Of 12 crystals of space group R3, the aim was to identify one with a mean nearest-neighbour distance of 2.0589 Å, to within 0.0200 Å. The mean nearest-neighbour distance was obtained with PBE in Quantum ESPRESSO 7.5, candidate by candidate. The table below gives the mean atomic mass of every candidate, which was known beforehand.

| candidate | mean atomic mass (u) |
|---|---|
| NaLiNb2S6 | 40.81 |
| LiNbWO6 | 42.19 |
| TaV2MoS6 | 57.11 |
| LaFe2BiO6 | 55.56 |
| GaIn2BiSe6 | 98.22 |
| GaIn2BiO6 | 60.43 |
| GaIn2BiS6 | 70.07 |
| Ga3InO6 | 42.00 |
| NaLiTa2O6 | 48.78 |
| TaV2MoSe6 | 85.26 |
| AlGa5N6 | 38.30 |
| Co3PdSi4 | 49.44 |

Earlier results for crystals of space group R3 showed that those with a higher mean atomic mass mostly had a larger mean nearest-neighbour distance, and this guided the choice of candidates.

The search began with NaLiTa2O6, which gave 1.9976 Å.

Since the result was too low, the next candidate was chosen with a higher mean atomic mass. This was LaFe2BiO6 (55.56 u), which gave 2.0487 Å.

This crystal met the target within the tolerance, which concluded the search after two runs.